At which pressure does the density of V2O3 (R-3c) come to 4.95 g/cm³, within 0.01 g/cm³? We run r2SCAN calculations in VASP 6.6.1 to find out. We restrict the search to 0, 3, 6 and 9 GPa, since the setup allows runs at these settings only.

The first result is 5.07 g/cm³, at 6 GPa. The last run leaves the value too high. It is known that pressure raises the density. Accordingly, the next run takes 0 GPa, giving 4.95 g/cm³. This is within the tolerance, so the search ends.